LaRu4Sb12 (Im-3): the density as a function of the strain along [001] under uniaxial stress

This search looks for the strain along [001] under uniaxial stress at which the density of LaRu4Sb12 (Im-3) equals 8.34 g/cm³, with a tolerance of 0.01 g/cm³. The calculations are done with PET-OMAD-S in UPET. No setting other than -0.75, 0, +0.75 and +1.5 % is available for a run.

At 0 %, the starting point, the result is 8.38 g/cm³. So far the result is too high. It is known that stretching a crystal usually lowers its density. The search therefore moves to +0.75 %, which gives 8.34 g/cm³. This meets the tolerance. The search is complete.